Matching a target longitudinal speed of sound among crystals that contain tin

The aim is to find, among 13 crystals that contain tin, one with a longitudinal speed of sound of 4.303 km/s, give or take 0.100 km/s. Candidates are calculated one by one with MACE-MPA-0 in MACE.

Already known for all candidates is the mean atomic mass, listed below.

```json
[
  {"candidate": "NiPd2Sn4", "structure": "Cm", "mean atomic mass (u)": 106.62},
  {"candidate": "Ge5SnN8", "structure": "R-3m", "mean atomic mass (u)": 42.42},
  {"candidate": "ScAuSn", "structure": "half-Heusler", "mean atomic mass (u)": 120.21},
  {"candidate": "ZnSnO3", "structure": "R32", "mean atomic mass (u)": 46.42},
  {"candidate": "Li2SnPb", "structure": "P4/mmm", "mean atomic mass (u)": 84.95},
  {"candidate": "Ni4Ag2Au3Sn3", "structure": "P-3m1", "mean atomic mass (u)": 116.46},
  {"candidate": "Hf4Zn3SnO12", "structure": "Im-3", "mean atomic mass (u)": 61.04},
  {"candidate": "CuSnO3", "structure": "R3c", "mean atomic mass (u)": 46.05},
  {"candidate": "Ni6Cu2AuSn3", "structure": "Immm", "mean atomic mass (u)": 86.03},
  {"candidate": "Sr3Ru2SnO9", "structure": "P4/mmm", "mean atomic mass (u)": 48.51},
  {"candidate": "Mg2GeSnO6", "structure": "Cm", "mean atomic mass (u)": 33.59},
  {"candidate": "Ga2Ni3Sn2", "structure": "Cm", "mean atomic mass (u)": 78.99},
  {"candidate": "InNiAuSn", "structure": "P3m1", "mean atomic mass (u)": 122.30}
]
```

In earlier results for crystals that contain tin, a lower longitudinal speed of sound mostly came with a higher mean atomic mass, so the mean atomic mass serves as a guide. The search opens with Mg2GeSnO6, and the result is 6.317 km/s. Above target. Next is Ga2Ni3Sn2, chosen for its higher mean atomic mass (78.99 u), and it gives 4.280 km/s. That is a match, which ends the search after two runs.